### Determining the pressure that yields a target Fermi velocity in Al2CoRu (Heusler)

At which pressure does the Fermi velocity of Al2CoRu (Heusler) come to 4.98 ×10⁵ m/s, within a tolerance of 0.02 ×10⁵ m/s? Calculations with PBEsol, carried out in Quantum ESPRESSO 7.5, are used to answer this. Runs were possible at 0, 5, 10, 15 and 20 GPa only, and the discussion below is confined to these settings.

As a starting point, the calculation at 5 GPa gives 4.87 ×10⁵ m/s. This value is below the target, and a single run does not reveal in which direction the setting should change. A second calculation is therefore made at 0 GPa, giving 4.77 ×10⁵ m/s. From the last two runs, a linear estimate gives about 10.5 GPa. Of the available settings, 10 GPa lies closest, and it yields 4.98 ×10⁵ m/s. The result agrees with the target of 4.98 ×10⁵ m/s to within the tolerance, so no further runs are required.